Among 10 crystals that contain calcium, I looked for an effective electron mass of 0.416 mₑ to within 0.020 mₑ, calculating one candidate at a time with PBEsol in VASP 6.6.1. Before choosing, it helps to look at the minimum direct gap of the candidates, which earlier calculations have already supplied. The table below gathers them.

```
candidate           minimum direct gap (eV)
Ca2ScSbO6 (P4/mmm)                    1.574
Rb2CaZnF6 (P4/mmm)                    5.733
Ca6SnO8 (Fm-3m)                       3.250
Ca8Bi3PO2 (Amm2)                      1.149
CaZn5O6 (P3m1)                        0.812
Ba2Ca2BiPS (I4mm)                     0.318
CaTi3Pb2O9 (P4mm)                     2.581
CaCrO4 (I4_1/amd)                     2.227
Ca2AlAgTe4 (I-42m)                    1.725
CaLiAgS2 (I-4m2)                      1.023
```

Earlier results for crystals that contain calcium show that those with a larger minimum direct gap mostly have a larger effective electron mass, and I used this to guide my choice. The first candidate is Rb2CaZnF6, and its effective electron mass comes out as 0.547 mₑ. The result is above the target, so I picked Ca6SnO8, whose minimum direct gap is smaller at 3.250 eV. It gives 0.405 mₑ. At 0.405 mₑ, Ca6SnO8 hits the target. I needed two runs to get there.